The search covers 9 indium-doped crystals. For each candidate, UPET 0.3.1 calculates the substitution energy with PET-OMat-S. The target is 0.24 eV, with a tolerance of 0.03 eV.

For each candidate, the change in volume per atom is already known from earlier calculations. The table shows these values.

| candidate | crystal structure | defect | change in volume (%) |
|---|---|---|---|
| Ge5Sn | P3m1 | In-doped, cell of 24 atoms | -0.26 |
| Zn3CdO4 | Cm | In-doped, cell of 32 atoms | 2.09 |
| CdPtF6 | R-3 | In-doped, cell of 32 atoms | -1.16 |
| SnSe | rock salt | In-doped, cell of 32 atoms | -0.28 |
| ZnAl2 | P-3m1 | In-doped, cell of 24 atoms | 3.18 |
| LiPt2Sn | P6_3/mmc | In-doped, cell of 32 atoms | 1.45 |
| Al2CdSO3 | R-3m | In-doped, cell of 28 atoms | 0.49 |
| Sn4As3 | R-3m | In-doped, cell of 28 atoms | -0.39 |
| MgPd2Pt5 | I4/mmm | In-doped, cell of 32 atoms | 0.99 |

In earlier results for indium-doped crystals, the change in volume per atom and the substitution energy mostly rise together. Candidates with a larger change in volume per atom are therefore expected to have a higher substitution energy. This guides the choice.

The search starts with In-doped ZnAl2. The result is 0.77 eV. Since the value is too high, the next crystal needs a smaller change in volume per atom. In-doped Zn3CdO4 has a change in volume per atom of 2.09 %. Its calculated value is 0.33 eV. From the two latest results, a linear estimate puts the target at a change in volume per atom of 1.87 %. The next candidate is In-doped LiPt2Sn, whose change in volume per atom is 1.45 %. The calculation gives 0.23 eV. This crystal meets the tolerance. The search among candidates is complete.